For Pb3Se2S (P-3m1), which biaxial strain in the (0001) plane gives a minimum direct gap of 1.140 eV, within 0.005 eV? Each run is a PBEsol0 calculation in PySCF. The atomic positions and cells were relaxed with r2SCAN before this step. Only the following settings are available: -1.5, -0.75, 0, +0.75 and +1.5 %.

A first calculation at -0.75 % yields 1.171 eV. This is too high. One run does not show the direction. A second run at -1.5 % gives 1.141 eV. The tolerance is met. The search stops here.